**A target density of states near the Fermi level among crystals that contain zirconium**

Using SIESTA and PBEsol, the density of states near the Fermi level of 10 crystals that contain zirconium is calculated one candidate at a time until a value of 0.405 states/eV per atom within 0.010 states/eV per atom is found. The volume per atom of each candidate is known from earlier calculations and is listed below.

```
candidate            volume per atom (Å³)
Zr5CN4 (R-3m)                      12.066
ZrHf2TiN4 (C2/m)                   11.089
Zr3TaSi3Ge (Pmm2)                  17.405
ZrGaNi2 (Heusler)                  13.733
ZrNbPb2O6 (P4/mmm)                 13.730
Zr2Hf2N3 (R3m)                     13.301
Sr3Zr3In2N2 (P-4m2)                21.989
ZrHf3CN3 (I4mm)                    11.752
ZrSiSnC (Pmn2_1)                   16.852
ZrTi2NbSi4 (Pm)                    15.450
```

A trend is known from earlier results for crystals that contain zirconium: a larger volume per atom mostly goes with a higher density of states near the Fermi level. It is applied here to guide the choice.

1. The first candidate is ZrHf3CN3, with a calculated density of states near the Fermi level of 0.261 states/eV per atom.
2. As the last value lies below the target, ZrGaNi2, with a larger volume per atom of 13.733 Å³, follows. It yields 0.792 states/eV per atom.
3. A linear estimate from the last two results places the target at a volume per atom near 12.289 Å³. The closest remaining candidate is Zr5CN4, at 12.066 Å³, which yields 0.324 states/eV per atom.
4. From a straight line through the two most recent points, a volume per atom of about 12.355 Å³ is expected to meet the target. Among those left, Zr2Hf2N3 (13.301 Å³) is nearest, and its result is 0.632 states/eV per atom.

From the results so far and the rule guiding the search, a volume per atom between 12.066 Å³ and 13.301 Å³ is indicated for the wanted crystal. No untried candidate falls in this range, and the search is ended after four runs. The closest result was obtained for Zr5CN4, with 0.324 states/eV per atom.